This search covers 15 films that contain sodium, and the aim is an electron affinity of 2.26 eV within 0.10 eV. Candidates are calculated one by one with PBE in SIESTA 5.4.2. Each candidate's band gap, known from earlier calculations, appears in the following table.

| candidate | crystal structure | film | band gap (eV) |
|---|---|---|---|
| Na2HgO2(110) | I4/mmm | 9.8 Å | 1.7 |
| Na2S(110) | antifluorite | 9.3 Å | 2.3 |
| Na2PtO2(010) | Immm | 9.3 Å | 0.2 |
| NaAgSe(110) | – | 10 Å, Ag at the surface | 0.7 |
| Na2Se(110) | antifluorite | 9.7 Å | 2.1 |
| Na3Li3Bi2(11-20) | P-6m2 | 10.4 Å | 0.4 |
| Na3Ag2Cl5(11-20) | R-3m | 6.1 Å | 2.6 |
| NaSbSeS(11-20) | R3m | 4.1 Å | 1.9 |
| NaLiSi4N6(110) | – | 9 Å, Na at the surface | 3.3 |
| NaAlGe(100) | P4/nmm | 4.2 Å | 0.2 |
| NaS(10-10) | P-62m | 17.6 Å | 0.2 |
| Na2MnCl4(010) | Pbam | 18.1 Å | 2.2 |
| NaBr(110) | rock salt | 4.3 Å | 4.2 |
| Na2Ag4Te3(110) | – | 8 Å, Ag at the surface | 0.5 |
| NaBeAs(11-20) | P6_3/mmc | 9.6 Å | 1.5 |

Earlier results for films that contain sodium show that those with a larger band gap mostly have a smaller electron affinity, and this guides the choice.

The search opens with NaBr(110), which gives 1.75 eV.

This is too low, so a crystal with a smaller band gap is next: NaLiSi4N6(110), with 3.3 eV. It gives 0.77 eV.

With NaLiSi4N6(110), the result moves away from the target, so the band gap cannot be all that matters. The search proceeds. With the result too low, NaBeAs(11-20) is chosen for its smaller band gap of 1.5 eV. It yields 2.94 eV.

According to a straight line through the last two points, a band gap of about 2.1 eV should meet the target. The closest remaining choice, Na2Se(110) at 2.1 eV, gives 2.24 eV.

Its value matches the target of 2.26 eV within the tolerance, so the search ends here.